## Finding the strain along [010] under uniaxial stress that gives CoCuSiGe (Pm) a chosen volume per atom

This section looks for the strain along [010] under uniaxial stress that gives CoCuSiGe (Pm) a volume per atom of 13.22 Å³, allowing a tolerance of 0.01 Å³. The calculations were carried out with MACE-MPA-0 in MACE. In practice, runs were possible at the following settings and no others: -1.6, -0.8, 0, +0.8 and +1.6 %.

I started at 0 %, which gives 13.26 Å³.
It is known that stretching a crystal usually gives it more volume. As the result up to this point was too high, this pointed towards −1.6 %, which gave 13.21 Å³.
This is within the tolerance, so the search ended here.
If the runs are interpolated, a value of exactly 13.22 Å³ would occur at roughly −1.280 %.